**Screening of crystals of space group Cmc2_1 by volume per atom**

Which of 8 crystals of space group Cmc2_1 has a volume per atom of 15.421 Å³, within 0.500 Å³? The volume per atom is calculated with rev-vdW-DF2 in VASP, one candidate at a time.

For all candidates, the mean atomic mass is known in advance:

```
candidate,mean atomic mass (u)
Sn2SbS2Br3,83
SnSe,99
IF3,46
GaInS3,56
SiP,30
ClF3,23
Sn2SbS2Cl3,66
BrF3,34
```

For crystals of space group Cmc2_1, earlier results indicate that the volume per atom is mostly larger where the mean atomic mass is higher. The choice of candidates follows this.

A first calculation for SnSe gives 27.092 Å³. The value is too high, so we turn to IF3, whose mean atomic mass is lower at 46 u. Its result is 17.292 Å³. A linear estimate from the last two results places the target near a mean atomic mass of 36 u. The closest remaining candidate is BrF3, at 34 u, with 15.709 Å³. This crystal satisfies the tolerance and is the one looked for, and the search concludes after three runs.